This section searches for the strain along [0001] under uniaxial stress that brings the volume per atom of Zn4Hg4SeS7 (P3m1) to 23.65 Å³, within 0.02 Å³. All runs use PBE in VASP. Only the settings -4.5, -3, -1.5 and 0 % are open to us for calculations.

At −4.5 %, our first run yields 23.53 Å³. The current value is too low, and stretching a crystal usually gives it more volume. The next setting is therefore −3 %. It returns 23.65 Å³. The result falls within the tolerance, so no further run is needed.